Which of 10 crystals of four elements has a transverse speed of sound of 5.29 km/s, within 0.10 km/s? Runs with r2SCAN in the unnamed plane-wave code test one candidate at a time. The candidates and their volume per atom, as known from earlier calculations, are as follows.

```
candidate          volume per atom (Å³)
Al6Sb3As2P (P3m1)                 25.64
Li2In2SeS3 (C2)                   23.66
Cd2SiGeAs4 (I-4)                  24.60
GaIn2Sb2As (Imm2)                 30.71
AlGaInP3 (Cm)                     22.03
ScAl2InN4 (Pmmm)                  10.37
SiGeN2O (P2_1)                    12.81
LuGaIn2O6 (P-6m2)                 12.77
BaSr3Sb2O (I4mm)                  32.10
TaNb2CN2 (P-6m2)                  11.04
```

Earlier results for crystals of four elements show a trend. Those with a larger volume per atom mostly have a lower transverse speed of sound. This guides the choice of candidates.

1. First candidate: GaIn2Sb2As. Its transverse speed of sound comes out at 2.19 km/s.
2. Too low. So the next candidate has a smaller volume per atom. This is ScAl2InN4, at 10.37 Å³. Result: 5.36 km/s.

This is the crystal we were looking for. No further candidate is needed.